# The strain along [0001] under uniaxial stress that gives CoSn (P6/mmm) a chosen mean nearest-neighbour distance

The task is to find a strain along [0001] under uniaxial stress for CoSn (P6/mmm). At that strain along [0001] under uniaxial stress, the mean nearest-neighbour distance should be 2.598 Å, within 0.003 Å. Calculations with PET-OMat-S in UPET 0.3.1 answer this. The settings at which a calculation may be performed are restricted to -3, -1.5, 0, +1.5 and +3 %.

The first run is at 0 %. It gives 2.617 Å. So far the result was too high. It is known that stretching a crystal usually moves its atoms apart. That pointed to -1.5 % as the next setting. The run gave 2.600 Å. This is within the tolerance. The search ends here.